# Finding the pressure that gives ZrTi3Si2Ge2 (Pm) a target lattice parameter c

The aim of this search is to find the pressure at which the lattice parameter c of ZrTi3Si2Ge2 (Pm) reaches 6.98 Å, within 0.02 Å. Each run is a CHGNet 0.3.0 calculation in the chgnet package. No run can be made at settings other than 0, 4, 8, 12 and 16 GPa.

The search starts at 4 GPa, where the result is 7.08 Å.

So far the value is too high. It is known that pressure usually shortens the lattice parameters, and this points to 8 GPa as the next setting. The run there returns 6.98 Å. That is close enough to the target of 6.98 Å, and the search stops after two runs.